### Strain along [11-20] under uniaxial stress as a control of the mean nearest-neighbour distance in Zr3HfTi2N6 (P-3m1)

The aim is the strain along [11-20] under uniaxial stress that brings the mean nearest-neighbour distance of Zr3HfTi2N6 (P-3m1) to 2.1882 Å within 0.0005 Å. The calculations use PBEsol in VASP. Calculations are available only at 0, +1, +2 and +3 %.

At +3 %, the first calculation yields 2.1851 Å. Starting from an extreme setting, the first run fell short of the target. With one side of the range excluded, +2 % was chosen next and gave 2.1882 Å. This value falls within the tolerance, and no further runs are needed.